## Finding the thickness of a film with (100) faces that gives Zn5Te4Se (I-4) the wanted minimum direct gap

We look for the thickness of a film with (100) faces that gives Zn5Te4Se (I-4) a minimum direct gap of 1.206 eV, within 0.020 eV. Each run is a PBEsol calculation in GPAW 26.7.0. The available settings are 4.7, 9.5, 14.2 and 18.9 Å. No other values can be used.

The search starts at 9.5 Å, with a result of 1.342 eV. The result is above the target. To find the direction, we run at 18.9 Å. This gives 1.152 eV. The results at 9.5 Å and 18.9 Å bracket the target. Next we run at 14.2 Å, between the two. It gives 1.213 eV. This lies within the tolerance. The search took three runs.